Matching the minimum direct gap of Ba2LaAg5S6 (C2/m) to a target through the biaxial strain in the (001) plane

At which biaxial strain in the (001) plane does the minimum direct gap of Ba2LaAg5S6 (C2/m) reach 1.373 eV, within 0.020 eV? Calculations with PBEsol in GPAW answer this. We can run at -2.4, -1.2, 0, +1.2 and +2.4 % and at no other setting.

The run at +1.2 % comes first and gives 1.492 eV.

The value is too high. With only one point, the direction is unclear, so we try 0 %, which gives 1.415 eV.

From a straight line through the last two runs, the estimate is -0.7 %. The run at -1.2 %, nearest to it, gives 1.329 eV.

No setting meets the target. -1.2 % and 0 % are neighbouring settings whose results bracket 1.373 eV, but neither is within tolerance. The closest is 0 %, with 1.415 eV, and a straight line between the two reaches the target at about -0.6 %.

The full sequence of runs is given below.

| strain (%) | minimum direct gap (eV) |
|---|---|
| 1.2 | 1.492 |
| 0 | 1.415 |
| -1.2 | 1.329 |